We search 8 crystals of space group R-3m that contain nitrogen for a shear modulus of 100.83 GPa within 5.00 GPa, computing one candidate at a time with HSE06 in the unnamed code.

Earlier calculations give the formation energy for every candidate. We collect these values in the following table.

```
candidate  formation energy (eV/atom)
MgSn3C4N8                       0.105
GaIn4N5                         0.248
Ca3MgC4N8                      -0.825
MgZn3C4N8                      -0.177
Sc4GaN5                        -1.678
Ti3N2                          -1.616
Hf2AlN                         -1.060
Al4GaN5                        -1.093
```

Past results for crystals of space group R-3m that contain nitrogen guide the search. In these crystals a higher formation energy mostly means a lower shear modulus.

First you compute Ca3MgC4N8 and get 25.68 GPa. To raise the value, you take Ti3N2, with a lower formation energy (-1.616 eV/atom), and obtain 159.15 GPa. From a linear estimate, the target sits at a formation energy of about -1.270 eV/atom. Al4GaN5, with -1.093 eV/atom, is the nearest candidate left and gives 219.95 GPa. Al4GaN5 goes against the rule of thumb and takes the value further from the target. Clearly the formation energy alone does not decide, and you carry on. To bring the value down, you take Hf2AlN, with a higher formation energy (-1.060 eV/atom), and obtain 99.03 GPa. That matches the target of 100.83 GPa, and the search ends after four runs.